Our question is which of 13 crystals that contain titanium has a density of states near the Fermi level equal to 0.367 states/eV per atom, within a tolerance of 0.030 states/eV per atom. We answer it by calculating one candidate at a time, with PBE in SIESTA 5.4.2.

Earlier calculations have already given the volume per atom of every candidate. These values are collected in the following table.

| candidate | volume per atom (Å³) |
|---|---|
| Ti3WSi4 (Pm) | 14.729 |
| TiTaAl2 (Pmmm) | 16.531 |
| Ti3VSi4 (Pm) | 14.585 |
| HfTiC2 (P4/mmm) | 11.532 |
| TiMo2CN2 (P-6m2) | 10.138 |
| Ti4TeSe3 (P-6m2) | 18.611 |
| ZrTiCo4Si4 (C2/m) | 13.314 |
| Ba2TiMoO6 (Fm-3m) | 13.298 |
| Ti4WC5 (R-3m) | 10.277 |
| Li4TiNb3 (Im-3m) | 15.394 |
| TiWGe (R3m) | 16.380 |
| Hf2TiCrN4 (P2/m) | 10.576 |
| Ti4Nb2CN (P-3m1) | 14.280 |

Earlier results for crystals that contain titanium show that those with a larger volume per atom mostly have a higher density of states near the Fermi level. We use this trend to guide our choice.

To begin with, we calculate TiWGe and find a density of states near the Fermi level of 1.040 states/eV per atom. We are above the target, so we look for a smaller volume per atom. The choice falls on TiMo2CN2, with 10.138 Å³, which gives 0.362 states/eV per atom. This crystal therefore meets the target of 0.367 states/eV per atom, and the search is complete. It took two runs.